We look for the biaxial strain in the (001) plane at which the band gap of ZnPtO2 (P4/nmm) reaches 0.749 eV within 0.010 eV, and answer this with rev-vdW-DF2 calculations in VASP 6.6.1. Calculations are possible at -2.25, -1.5, -0.75 and 0 % and at no intermediate or further settings.

The first run, at −0.75 %, gives 0.863 eV. The result exceeds the target, but one run alone does not indicate the direction. A second run at −1.5 % gives 0.917 eV.

We reverse direction and run at 0 %, since the last step leads away from the target. This yields 0.750 eV. This lies within the tolerance of the target, so the search ends.